For Bi2TeO2 (I4/mmm), the share of Bi replaced by Sb is varied until the lattice parameter c is 12.7942 Å within 0.0020 Å. All runs use MACE-MPA-0 in MACE. The settings open to calculation are 0, 5.56, 10 and 25 %, and no others.

At 10 % the result is 12.7996 Å. Too high, with no direction known from one run. A second run at 0 % yields 12.7509 Å. The target lies between the results at 0 % and 10 %, so 5.56 % is next. It gives 12.7937 Å. That is close enough to the target, so the search stops here. Exactly 12.7942 Å lies at about 5.94 %, by interpolation between runs.